### Band gap as a selection criterion for crystals that contain zinc

The 14 crystals that contain zinc considered here are calculated one at a time with PBEsol in VASP 6.6.1, until one gives a band gap of 2.962 eV within 0.100 eV.

The formation energy of each candidate is known from earlier calculations and is listed below.

| candidate | formation energy (eV/atom) |
|---|---|
| Zn2SeS (I-42d) | -0.735 |
| Zn3Ge2As2O2 (I4/mmm) | -0.367 |
| Zn3Ga2Au3 (Amm2) | -0.130 |
| KZnInH6 (P-6m2) | 0.196 |
| K2ZnCdF6 (P4/mmm) | -2.468 |
| LaZn2GaAs (P4/nmm) | -0.529 |
| ZnSnAs2 (P-4m2) | -0.144 |
| Y6ZnGaC2 (Fm-3m) | -0.385 |
| LaZn2 (Imma) | -0.351 |
| TaNbZnO6 (P4_2nm) | -2.542 |
| La2ZrZnO6 (R-3) | -3.106 |
| Mg2Zn2Cd4Te5Se3 (Pm) | -0.556 |
| ZnCu2GeS4 (I-42m) | -0.486 |
| MgZn2CdO4 (I-42m) | -1.659 |

In earlier results for crystals that contain zinc, those with a higher formation energy have mostly shown a smaller band gap. The search makes use of this.

1. The search begins with Mg2Zn2Cd4Te5Se3, which gives 0.662 eV.
2. With the result below the target, K2ZnCdF6 follows, having a formation energy of -2.468 eV/atom, which is lower. Its result is 2.937 eV.

This crystal meets the target within the tolerance and is the one sought, found after two runs.